**Search among crystals of space group P-4m2 for a specified value of the band gap**

Calculations with LDA (VWN) in FLEUR MaX-R8.1 are used to find, among 10 crystals of space group P-4m2, a crystal whose band gap equals 1.9 eV to within 0.1 eV. Only one candidate is calculated at a time. The geometries were not relaxed in these calculations but had been optimized earlier with PBEsol.

The table below summarizes the mean atomic mass of each candidate, which does not need to be calculated.

```
candidate,mean atomic mass (u)
SiGe2Sn,73
TiSiC2,25
ScNbO4,34
YTaO4,56
GeSn2C,81
ScZrNi3Ru3,77
LaTaO4,64
LuNbO4,55
Ga3AlAs4,67
ScTaO4,48
```

For crystals of space group P-4m2, a higher mean atomic mass has been found in earlier results to go mostly with a smaller band gap, and the selection was guided accordingly. Starting with GeSn2C, a value of 0.0 eV is obtained. This result is too low, so a crystal with a lower mean atomic mass is taken next: ScTaO4, with a mean atomic mass of 48 u. It gives 2.5 eV. Assuming a linear relation between the last two points, the target corresponds to a mean atomic mass of roughly 56 u. Among the candidates left, YTaO4 is closest at 56 u, and it yields 2.3 eV. The straight line through the latest two results reaches the target near a mean atomic mass of 72 u. SiGe2Sn, whose mean atomic mass of 73 u is the closest of the remaining candidates, is calculated next and gives 0.0 eV. Since the value is too low, the search moves to a lower mean atomic mass. For LaTaO4, with 64 u, 1.9 eV is obtained. This crystal is thus the one sought, and no further candidates were calculated. In total, five runs were made.